This search asks which pressure gives ZnO (wurtzite) a band gap of 0.80 eV, to within 0.01 eV. Each step is a PBE calculation in the unnamed plane-wave code. Only the settings -2, -1, 0, 0.9, 2.1, 4.5, 9 and 22.5 GPa are available for calculation.

A first calculation at 0 GPa yields 0.74 eV.

We are below the target but cannot yet tell which way to move, so the next run uses 2.1 GPa and returns 0.77 eV.

A linear estimate places the target around 4.20 GPa. We take the nearest setting, 4.5 GPa, and obtain 0.79 eV.

That is within the tolerance, so the search stops here.

The table that follows brings the runs together in the order in which we performed them.

```
pressure (GPa)  band gap (eV)
0                        0.74
2.1                      0.77
4.5                      0.79
```